Finding a crystal with a chosen elastic constant C13 among crystals of space group I-4 that contain selenium

Among 9 crystals of space group I-4 that contain selenium, we look for an elastic constant C13 of 34.1 GPa, within 0.7 GPa. The elastic constant C13 of each candidate is calculated in turn, with PET-MAD-S 1.6 in UPET. From earlier calculations we already know the formation energy of every candidate. These values are collected in the following table.

| candidate | formation energy (eV/atom) |
|---|---|
| AlGaHgSe4 | −0.72 |
| Cd5Te4Se | −0.61 |
| ZnCu2GeSe4 | −0.44 |
| Hg5Te4Se | −0.22 |
| Li2GePbSe4 | −0.77 |
| K2ZnSiSe4 | −1.05 |
| Zn5Te4Se | −0.64 |
| K2HgSiSe4 | −0.91 |
| CaAlGaSe4 | −1.25 |

Earlier results for crystals of space group I-4 that contain selenium suggest a trend: a higher formation energy usually comes with a higher elastic constant C13. The choice of candidates follows this trend. We begin with ZnCu2GeSe4, which gives 51.4 GPa. Too high. We therefore choose K2ZnSiSe4, with a lower formation energy of −1.05 eV/atom, and obtain 19.9 GPa. Drawing a straight line through the two latest results, we expect the target at a formation energy of about −0.78 eV/atom. We take Li2GePbSe4, at −0.77 eV/atom, and obtain 25.8 GPa. Too low. We therefore choose Cd5Te4Se, with a higher formation energy of −0.61 eV/atom, and obtain 34.4 GPa. That is within the tolerance, so this crystal is the one we wanted.